**Reaching a target band gap in Ga3In3As4P2 (C222) by adjusting the share of Ga replaced by Al**

We want to find the share of Ga replaced by Al at which Ga3In3As4P2 (C222) has a band gap of 0.28 eV, give or take 0.04 eV. To find it, we run PBE calculations in ABINIT. The available settings are limited to 0, 33.3, 66.7 and 100 %.

The first run, at 100 %, gives 0.79 eV. The first run already used a setting at one end of the range, and its result came out too high. That leaves only the settings on one side, so the next run uses 33.3 %, which gives 0.27 eV. That is within the tolerance, so the search ends here.